Which of 14 crystals that contain iodine has an elastic constant C11 of 162 GPa, within 4 GPa? We calculate the elastic constant C11 with LDA in SIESTA 5.4.2, one candidate at a time. From earlier calculations, each candidate has the following formation energy:

| candidate | formation energy (eV/atom) |
|---|---|
| MgZnPI (P3m1) | -0.5130 |
| Cs2CdPbI6 (Fm-3m) | -1.4017 |
| CuAgI2 (P3m1) | -0.3512 |
| Zn2AsI (R3m) | -0.2677 |
| WPI (P-6m2) | 0.1114 |
| MgZnAsI (P3m1) | -0.4798 |
| Zn2PI (P3m1) | -0.3079 |
| MgScS2I (I-4m2) | -1.6683 |
| Ca2BiI (P3m1) | -1.3467 |
| Ca2PI (P3m1) | -1.5965 |
| Li4I3Cl (P3m1) | -1.6515 |
| Ca2SbI (P3m1) | -1.4459 |
| MgI2 (CdI2 type) | -1.5174 |
| Be2AsI (P3m1) | -0.1559 |

Among crystals that contain iodine, a higher formation energy mostly goes with a higher elastic constant C11, according to earlier results. This guides our next pick.

1. The first candidate is Ca2BiI. It gives 46 GPa.
2. The result falls short, so we pick WPI, whose formation energy is higher at 0.1114 eV/atom. We obtain 164 GPa.

This is the crystal we are looking for, so the search stops here.